Films with (11-20) faces: screening for a given ionisation energy

I looked for a crystal among 9 films with (11-20) faces with an ionisation energy of 5.8 eV, give or take 0.1 eV. Each candidate was calculated in turn with PBE in Quantum ESPRESSO. For each candidate, the band gap from earlier calculations is as follows.

| candidate | crystal structure | film | band gap (eV) |
|---|---|---|---|
| AlInP2(11-20) | R3m | 6.1 Å | 0.7 |
| ZnHgSeS(11-20) | R3m | 4.1 Å | 1.7 |
| SnGeSiC(11-20) | P3m1 | 3.8 Å | 0.7 |
| Zn2TeSe(11-20) | P3m1 | 4.2 Å | 2.6 |
| AlGa2B2P5(11-20) | R3m | 3.6 Å | 1.4 |
| BaMg2P2(11-20) | P-3m1 | 13.2 Å | 1.5 |
| Na3Li3Bi2(11-20) | P-6m2 | 5.2 Å | 0.4 |
| ScH2Cl(11-20) | P6/mmm | 5.4 Å | 0.6 |
| Al2AsP(11-20) | R3m | 6.0 Å | 0.4 |

Among films with (11-20) faces, a larger band gap has mostly gone with a higher ionisation energy in earlier results, so I let that guide which candidate to try. For AlGa2B2P5(11-20), the first one I calculated, the ionisation energy is 5.4 eV. Below the target, so I went to a larger band gap. BaMg2P2(11-20) (1.5 eV) gives 4.1 eV. The result for BaMg2P2(11-20) moved away from the target, against the rule of thumb, so band gap is not all that counts. I continued the search. To bring the value up I chose Zn2TeSe(11-20), with a larger band gap (2.6 eV). It gives 5.8 eV. That is close enough to 5.8 eV, so the search ends with this crystal.